Adjusting the biaxial strain in the (0001) plane to reach a required strain normal to the plane of InAs (wurtzite)

The aim is to find the biaxial strain in the (0001) plane that brings the strain normal to the plane of InAs (wurtzite) to -1.6 %, with a tolerance of 0.2 %. Runs were done with SevenNet-0 in SevenNet. It should be kept in mind that calculations are possible at -2, -1, +1 and +2 % and at no other settings.

A first calculation was made at -1 %, giving 0.8 %. The value so far is too high. Since a crystal that is stretched in a plane usually gets thinner across it, the next run uses +2 %, which gives -1.6 %. With this, the tolerance is satisfied and the search was stopped.